Sought: the biaxial strain in the (001) plane at which the mean nearest-neighbour distance of Hg2TeS (P-4m2) reaches 2.6094 Å, within 0.0007 Å. This is answered by calculations with Stillinger-Weber in LAMMPS. Only the settings -1, -0.5, 0, +0.5 and +1 % can be used for runs.

At 0 %, the first result is 2.6158 Å.

So far the result is too high. It is known that stretching a crystal usually moves its atoms apart. The next setting was therefore -0.5 %, which gave 2.6123 Å.

A straight line through the last two runs reaches the target at about -0.91 %. The nearest available setting, -1 %, gives 2.6089 Å.

The target is reached within the tolerance, and the search is stopped.